## Selecting among crystals of space group I-4m2 a crystal with a chosen band gap

The task is to find, among 13 crystals of space group I-4m2, a crystal whose band gap is 1.897 eV, allowing a deviation of 0.090 eV. We calculate the candidates one after another with r2SCAN+D3(BJ) in VASP. The crystal structures used here had previously been relaxed with PBEsol.

Before we begin, we collect the known values of mean atomic mass for all candidates in a table.

```
candidate,mean atomic mass (u)
MgCd2SeS2,65.37
Ga3SbAs2,80.13
Mg4PNCl2,26.64
Be2Cd3TeS4,61.11
BaGaCuP2,66.51
Al3Sb2N,56.41
MgZn2SeS2,49.69
Al2GaP3,36.10
Al3Sb2As,66.56
Al3Sb2P,59.24
RbKBi4,160.08
Mg4SbNCl2,37.99
Hg5SeS4,121.02
```

Earlier results for crystals of space group I-4m2 show that those with a higher mean atomic mass mostly have a smaller band gap. We use this trend to guide our choice.

1. A first calculation is made for Al3Sb2P. The result is 1.192 eV.
2. Since the value is too low, the next candidate should have a lower mean atomic mass. We take Mg4PNCl2 (26.64 u) and find 2.247 eV.
3. A straight line through the last two results places the target at a mean atomic mass of about 37.46 u. Of the remaining candidates, Mg4SbNCl2 comes nearest, with 37.99 u, and it gives 1.111 eV.
4. A linear estimate from the last two results suggests a mean atomic mass of roughly 30.14 u. Among those left, Al2GaP3 is the nearest, at 36.10 u. Its result is 1.895 eV.

With this result we have found the crystal we were looking for, and no further candidates need to be examined.